Among 13 crystals of space group Pmm2, we looked for one with an effective electron mass of 0.392 mₑ, within 0.020 mₑ. The effective electron mass was calculated with r2SCAN in GPAW 26.7.0, candidate by candidate.

Earlier work had computed the band gap for all candidates. The values follow.

| candidate | band gap (eV) |
|---|---|
| Ba2TiSnO6 | 2.7 |
| MgCdHg2S4 | 1.1 |
| CdPbSeS | 1.1 |
| YAlIn2N4 | 0.7 |
| MgZnTeSe | 1.8 |
| BaSn2PbO6 | 1.8 |
| MgCdTeSe | 1.7 |
| Mg2Zn2SeS3 | 2.8 |
| MgHgTeSe | 0.9 |
| BaSrTi2O6 | 2.4 |
| Cd4TeSe2S | 0.8 |
| MgZnPI | 1.8 |
| CsRb3Na2O6 | 1.3 |

Among crystals of space group Pmm2, a larger band gap had mostly gone with a larger effective electron mass in earlier results. We used this to choose. We started with MgCdHg2S4. It gave 0.138 mₑ. That was too low. So a crystal with a larger band gap came next: MgCdTeSe, with 1.7 eV. It gave 0.166 mₑ. This was too low. We picked MgZnTeSe, with a larger band gap of 1.8 eV. The result was 0.175 mₑ. The value fell short, so we moved to a larger band gap. Ba2TiSnO6, at 2.7 eV, gave 0.393 mₑ. The crystal matched the target. We stopped here.